Finding a suitable band gap among crystals of three elements

Using G0W0@PBE in VASP 6.6.1, we calculate the band gap of 12 crystals of three elements one at a time until one reaches 4.632 eV, within 0.100 eV. The crystal structures entering these calculations had been relaxed with r2SCAN in a prior step. The known mean atomic mass of each candidate is shown below.

| candidate | structure | mean atomic mass (u) |
|---|---|---|
| GaAl3N4 | P-4m2 | 26 |
| Ca2AuN | Heusler | 73 |
| Bi3AsSe3 | R3m | 134 |
| MgZn3O4 | Cm | 36 |
| ScInO3 | P3m1 | 42 |
| Zr3SiO8 | P2/m | 36 |
| MgSiN2 | P3m1 | 20 |
| Rb2Pt3S4 | Fmmm | 98 |
| ScAlN2 | P3m1 | 25 |
| NaClO4 | F-43m | 20 |
| Si3SnC4 | P-43m | 31 |
| Al3SbAs2 | P3m1 | 59 |

Earlier results give a useful pointer here: among crystals of three elements, those with a higher mean atomic mass tend, in most cases, to have a smaller band gap.

The search starts with NaClO4, whose band gap is found to be 7.672 eV. As the value is too high, the next candidate should have a higher mean atomic mass. For Ca2AuN, with 73 u, the calculation gives 0.500 eV. Drawing a straight line through the two most recent results, the target corresponds to a mean atomic mass of roughly 42 u. Of the candidates left, ScInO3 (42 u) is nearest, and its result is 3.332 eV. A linear estimate from the last two results suggests a mean atomic mass near 28 u. The closest remaining candidate is GaAl3N4, with 26 u, which yields 4.570 eV. With GaAl3N4 at 4.570 eV, the target is met.